Let us find, among 10 crystals of two elements, one whose density is 9.892 g/cm³ within 0.200 g/cm³. We calculate the candidates one by one with PBEsol in CP2K 2026.2. To guide the choice, we use the mean atomic mass, which is known for all candidates:

| candidate | mean atomic mass (u) |
|---|---|
| TiSe (Cm) | 63.4 |
| PbO2 (rutile) | 79.7 |
| CO2 (I-42d) | 14.7 |
| SnO2 (rutile) | 50.2 |
| InP (wurtzite) | 72.9 |
| CrBr2 (P-1) | 70.6 |
| HgTe (P1) | 164.1 |
| NaI (rock salt) | 74.9 |
| MoSe2 (P6_3/mmc) | 84.6 |
| SrC2 (Fmmm) | 37.2 |

Earlier results for crystals of two elements show that those with a higher mean atomic mass mostly have a higher density. We use this to guide the choice. We start with TiSe, which gives 4.522 g/cm³. Being below the target, the result points to a higher mean atomic mass. For HgTe (mean atomic mass 164.1 u), the calculation gave 9.869 g/cm³. The result is close enough, so the search can stop here with this crystal.